The thickness of a film with (001) faces is sought at which the band gap of MgO (rock salt) comes to 3.385 eV, within 0.020 eV. The band gap is calculated with PBE+D4 in CP2K. All structures were first relaxed with PBE. Given: calculations can be carried out at 4.3, 8.5, 12.8 and 17 Å and at no intermediate or further setting.

At 12.8 Å, the first run gives 3.721 eV. The value is too high. One run does not give the direction, so a second run follows at 4.3 Å: 3.398 eV. This is close enough to the target, and the search ends here after two runs.